Which of 12 crystals that contain gallium has a band gap of 1.270 eV, within 0.050 eV? To find out, we calculate the band gap with LDA in SIESTA for one candidate after another.

The mean atomic mass of each candidate is already known and is listed below.

```
candidate,mean atomic mass (u)
Al2GaSb3 (Imm2),81
GaInSb2 (Pm),107
AlGa2As3 (Imm2),65
GaInGeTe4 (I-4m2),110
GaP (R-3m),50
ScTaGa2As2 (F222),86
ScGa3O6 (Cm),35
GaIn2As2N (Imm2),77
AlGa2AsP2 (P3m1),51
Ga3As2P (P3m1),65
Ga2CoRu (P4/mmm),75
Ga3InAs2P2 (Cm),67
```

For crystals that contain gallium, earlier results suggest that a higher mean atomic mass usually comes with a smaller band gap, and the search follows this. For the first candidate, ScGa3O6, the band gap comes out as 2.799 eV. The value is too high, which points to a higher mean atomic mass. The next choice, Ga2CoRu at 75 u, yields 0.000 eV. From a linear estimate based on the last two results, the target should lie at a mean atomic mass of roughly 57 u. We take AlGa2AsP2, whose mean atomic mass of 51 u is nearest, and get 1.237 eV. So this is the crystal that was looked for, and no further candidates need to be checked.